Using PBEsol in the unnamed code, we calculate the electron–phonon coupling constant of 12 crystals that contain niobium one at a time until one comes to 0.136, within 0.030. Earlier calculations provide the Drude plasma energy of every candidate. We collect them in the following table.

| candidate | Drude plasma energy (eV) |
|---|---|
| Ta3Nb2 (I4/mmm) | 8.60 |
| NbS (WC type) | 6.25 |
| NbW (Cmme) | 7.23 |
| NbAlC2 (R-3m) | 4.88 |
| TaNbC2 (P-3m1) | 4.73 |
| Ta3Nb (P4/mmm) | 8.79 |
| TaNb3 (P4/mmm) | 8.70 |
| Nb3Cu (Cmmm) | 6.04 |
| NbGeSb (P4/nmm) | 2.24 |
| Ta2Nb3 (R-3m) | 7.35 |
| NbCo2Mo (Cmmm) | 6.71 |
| NbMoSi4 (C2/m) | 3.94 |

Earlier results for crystals that contain niobium show that those with a higher Drude plasma energy mostly have a larger electron–phonon coupling constant, and we use this to guide the choice.

Our first choice is NbAlC2. Its electron–phonon coupling constant is 0.509.

Too high, so we move to a lower Drude plasma energy and try NbMoSi4 (3.94 eV). Its result is 0.235.

The result is above the target, so we pick a crystal with a lower Drude plasma energy. NbGeSb, at 2.24 eV, gives 0.145.

So this is the crystal in question, and no further candidates need to be checked.